We look for a crystal with a formation energy of -0.5518 eV/atom, within 0.1000 eV/atom, among 11 crystals of four elements. Candidates are calculated one at a time with PBEsol, using VASP 6.6.1.

Earlier calculations give the volume per atom of each candidate, as listed below.

| candidate | volume per atom (Å³) |
|---|---|
| ZrHf2TiO8 (R3m) | 10.3 |
| CdSnPb3S5 (I4mm) | 24.3 |
| YCuTeO (Pmm2) | 20.3 |
| Ta4NbMo3C4 (Pm) | 13.1 |
| TaMo2CN2 (Cm) | 10.3 |
| ScV2AgO6 (P4/mmm) | 10.4 |
| MgSc4ZnSe8 (F-43m) | 23.8 |
| Ta2NbWP4 (P3m1) | 15.2 |
| Ba2ZrNbO6 (Fm-3m) | 14.1 |
| GaIn2Bi2P (I-4m2) | 31.3 |
| Cr2CdSiO6 (P-3m1) | 11.4 |

For crystals of four elements, earlier results indicate that the formation energy is mostly higher where the volume per atom is larger. The choice of candidates follows this trend. The search begins with ScV2AgO6. Its formation energy is -2.1817 eV/atom. Since the value is too low, the next choice is YCuTeO, with a larger volume per atom of 20.3 Å³. The result is -1.4820 eV/atom. This is too low, so the next candidate has a larger volume per atom: CdSnPb3S5, whose volume per atom is 24.3 Å³. It gives -0.5122 eV/atom. This crystal meets the requirement, and the search ends here.